For RbKIBr (R3m), the strain along [0001] under uniaxial stress is sought that gives a uniaxial stress of −0.107 GPa to within 0.010 GPa. Each setting is evaluated with LDA in Quantum ESPRESSO. Calculations are available only at -1, -0.5, +0.5 and +1 %, so the question can be answered only for these settings.

Starting at +0.5 %, the calculation returns 0.055 GPa. It is known that more stretching needs more tensile stress. With the current value too high, the search therefore continues at −0.5 %, where the result is −0.051 GPa. The last two runs, joined by a straight line, point to roughly −1.03 %. Since −1 % is the nearest setting available, it is calculated next and gives −0.102 GPa. In total three runs were needed, as this result falls within the tolerance.